We want to find the pressure at which BaCaHfTiO6 (I-4) has an effective electron mass of 1.89 mₑ, to within 0.02 mₑ. The calculations are done with LDA in VASP 6.6.1. The runs can only be carried out at the following settings: 0, 2.5, 5, 7.5 and 10 GPa.

Run 1 is made at 0 GPa. Result: 1.77 mₑ. Because the opening run was made at an extreme setting and already gave a value that is too low, the search can only move in one direction. We continue with 2.5 GPa, which yields 1.83 mₑ.

The last two runs, joined by a straight line, point to roughly 5.0 GPa. At 5 GPa, the nearest setting available, the result is 1.92 mₑ. The target of 1.89 mₑ is enclosed by the results for 2.5 GPa and 5 GPa, two neighbouring settings, but the tolerance is met by neither. The nearer result belongs to 5 GPa and is 1.92 mₑ. If one joins the two results by a straight line, it crosses the target at about 4.2 GPa.